Using the unnamed code at the PBEsol level, we search for the uniaxial strain along x at which the pressure of ZnO (wurtzite) equals -0.9 GPa within 0.2 GPa. The available runs are restricted to settings of +0.6, +1.2, +1.8, +2.4 and +3 %.

A first calculation is made at +2.4 %, giving -3.3 GPa. The current value is too low. As stretching a crystal lowers the pressure in it, the appropriate next setting is +1.2 %, for which the calculation returned -1.7 GPa. A linear estimate based on the last two runs places the target near +0.60 %. The closest available setting is +0.6 %, which yields -0.9 GPa. This value lies within the tolerance, and the search therefore ends after three runs.